To locate the pressure at which NaLaSn2O6 (Fm-3m) attains a minimum direct gap of 1.968 eV within 0.030 eV, we performed PBE calculations in SIESTA at several settings. Before these calculations, the crystal structures had been relaxed with r2SCAN. Only the settings 0, 2.5, 5, 7.5 and 10 GPa are admissible in the runs, which means that the search proceeds over these values alone.

We begin at 0 GPa, where the calculation yields 1.447 eV. The extreme setting used in the first run produced a value that was too low, which leaves only one side of the range open. The run with 2.5 GPa follows and gives 1.632 eV. A linear estimate based on the two latest runs puts the target near 7.0 GPa. Running at 7.5 GPa, the nearest available setting, we obtain 1.978 eV. The result therefore agrees with the target of 1.968 eV within the tolerance, and no further runs are needed.

The complete sequence of runs, from the first to the last, is given in the following table.

| pressure (GPa) | minimum direct gap (eV) |
|---|---|
| 0 | 1.447 |
| 2.5 | 1.632 |
| 7.5 | 1.978 |